## Adjustment of share of Ta replaced by Hf to reach a chosen lattice parameter a for Ta4WC5 (Immm)

The aim is to find the share of Ta replaced by Hf that brings the lattice parameter a of Ta4WC5 (Immm) to 3.162 Å within 0.005 Å, using PET-MAD-S 1.6 calculations performed in UPET. The available runs are restricted to the settings 0, 25, 50, 75 and 100 %.

The initial run is made at 75 % and gives 3.214 Å.

The result lies above the target. To establish the direction, a second calculation is carried out at 25 %, which yields 3.165 Å.

This meets the target within the tolerance, and the search is concluded.